Among 14 crystals of space group P-6, we are looking for one with a Debye temperature of 355 K, within 7 K. We compute the Debye temperature for one crystal after another, using MACE-MPA-0 in MACE 0.3.16.

The mean atomic mass is known for each crystal on the list:

| candidate | mean atomic mass (u) |
|---|---|
| HfTa2N3 | 97 |
| Ti3Si3N8 | 24 |
| Ti3Co3SiGe2 | 55 |
| Hf3Rh3SiGe2 | 113 |
| TaNbCN | 75 |
| Zr6FeTeS | 85 |
| Si3Pb3N8 | 58 |
| TaNb5C6 | 60 |
| Ta2VN3 | 76 |
| TaNbN2 | 75 |
| TiTaWN3 | 76 |
| Ti3Co3Si2Ge | 50 |
| LaYBr3Cl3 | 72 |
| Ta2MoN3 | 83 |

We can use a trend from earlier results: among crystals of space group P-6, when the mean atomic mass goes up, the Debye temperature mostly goes down. So when the Debye temperature should be lower, we pick a candidate whose mean atomic mass is higher.

Starting with TaNbCN, the Debye temperature is 400 K. The result exceeds the target, so a higher mean atomic mass is needed. Zr6FeTeS has 85 u and gives 328 K. From the last two results, a straight line says we need a mean atomic mass of roughly 81 u. Among the remaining crystals, Ta2MoN3 is nearest with 83 u. Its result is 353 K. This result is close enough to 355 K, which makes it the crystal we were after.